Here I looked for the share of As replaced by Sb that gives CdSiAs2 (I-42d) a maximum zone-centre vibration frequency of 311 cm⁻¹, allowing a deviation of 1 cm⁻¹. All runs used SevenNet-l3i5 in SevenNet 0.13.0. Keep in mind that we can only run the calculations at 25, 50, 75 and 100 %, so the answer has to be one of those settings.

I started at 25 %, which gives 322 cm⁻¹. Starting at an extreme setting has a useful consequence here: the value was too high, so every remaining candidate lies on the same side. The next run used 75 % and returned 301 cm⁻¹.

If the value changed linearly, the target would be reached near 51 %. So the next run is at 50 %, the nearest setting available, giving 311 cm⁻¹. Since this is within the tolerance, the search is finished, with three runs in total.